This section describes a search among 10 crystals of space group I-4m2 that contain oxygen for a density of 4.0 g/cm³, with a tolerance of 0.1 g/cm³. Calculations are performed with r2SCAN in the unnamed plane-wave code, one candidate at a time.

The following table gives the known mean atomic mass of every candidate.

```
candidate	mean atomic mass (u)
Zr2SiGeO8	34
Hf2SiGeO8	49
ZrHfGe2O8	45
Ti2SiGeO8	27
LuScV2O8	37
NbRuO4	43
ZrHfTi2O8	41
Li2MgZrO4	24
SiGeSn2O8	39
HfSi2GeO8	36
```

The choice of candidates is guided by earlier results for crystals of space group I-4m2 that contain oxygen, in which a higher mean atomic mass mostly goes with a higher density.

The search starts with NbRuO4, which gives 5.8 g/cm³.

This result is above the target, so a crystal with a lower mean atomic mass is taken next: Ti2SiGeO8, whose mean atomic mass is 27 u. It gives 4.5 g/cm³.

A lower mean atomic mass is sought in the next candidate because the last result lies above the target. This leads to Li2MgZrO4, with 24 u, which gives 4.0 g/cm³.

This is within the tolerance around the target of 4.0 g/cm³, so this crystal is the one sought. The search is ended after three runs.